# Finding the strain along [1-100] under uniaxial stress that gives BiSb3Te6 (R3m) a chosen density

At which strain along [1-100] under uniaxial stress does the density of BiSb3Te6 (R3m) reach 6.73 g/cm³, to within 0.01 g/cm³? We answer this with PET-MAD-S 1.6+D3(BJ) calculations in UPET 0.3.1. Keep in mind that runs can be done only at -2.4, -1.2, 0, +1.2 and +2.4 %.

We start at 0 % and obtain 6.67 g/cm³. The value so far is too low. Since stretching a crystal usually lowers its density, the next run uses -1.2 %, which gives 6.69 g/cm³. From the last two runs, a linear estimate places the target at about -3.6 %. At -2.4 %, the nearest available setting, we obtain 6.73 g/cm³. At -2.4 %, the result of 6.73 g/cm³ meets the target of 6.73 g/cm³, after three runs.